Our aim is to tune the pressure until the density of LaC2 (I4/mmm) equals 5.3 g/cm³ within 0.1 g/cm³, with every step computed using PET-OMat-S in UPET 0.3.1. In answering it, we can draw only on calculations at 0, 4, 8 and 12 GPa, the settings at which runs are possible.

A first calculation at 4 GPa returns 5.5 g/cm³.

The result up to this point is too high. It is known that pressure raises the density, so the setting has to be shifted accordingly, and with 0 GPa the calculation gives 5.3 g/cm³.

After two runs, the setting 0 GPa gives 5.3 g/cm³, which satisfies the target of 5.3 g/cm³.